At which biaxial strain in the (001) plane does the minimum direct gap of PbTe (rock salt) come to 0.49 eV, within 0.01 eV? We answer this with PBEsol calculations in Quantum ESPRESSO. Runs are available at -2, -1, 0, +1 and +2 % and at no other setting.

Our first run uses 0 % and returns 0.61 eV. The value lies above the target. With only one run, the direction is unclear, so a second run at +1 % follows and gives 0.65 eV.

A straight line through the two latest points meets the target near −3.0 %. At −2 %, the closest available setting, we obtain 0.49 eV. The value is close enough to the target, so the search concludes after three runs.